**Finding the share of S replaced by Se that gives K2S (antifluorite) a target longitudinal speed of sound**

We want the longitudinal speed of sound of K2S (antifluorite) to come to 3.853 km/s, give or take 0.040 km/s, and we look for the share of S replaced by Se that does this. Each run is a PBEsol calculation in Quantum ESPRESSO. Only 0, 25, 50, 75 and 100 % can be chosen as settings for a run.

The first run, at 0 %, gives 4.281 km/s.

With the first run at one end of the range giving too high a value, the search can only continue toward the other end. The next step is 50 %, which yields 3.855 km/s.

With this, we are within the tolerance of the target, and no further runs are needed.